## Tuning the in-plane stress of Ta3Al5 (Pmmm) by biaxial strain in the (001) plane

At which biaxial strain in the (001) plane does the in-plane stress of Ta3Al5 (Pmmm) come to -2.19 GPa? The tolerance is 0.40 GPa. Runs are done with PBE in GPAW. Calculations can be done for -2, -1, +1 and +2 % and for no other settings.

At +1 %, the first calculation gives 2.04 GPa. More stretching needs more tensile stress. The value so far is too high. So -2 % is tried next. It gives -5.06 GPa. Drawing a straight line through the two latest runs points to about -0.8 %. So the next run is at -1 %, which gives -2.37 GPa. This is close enough. The search is complete after three runs.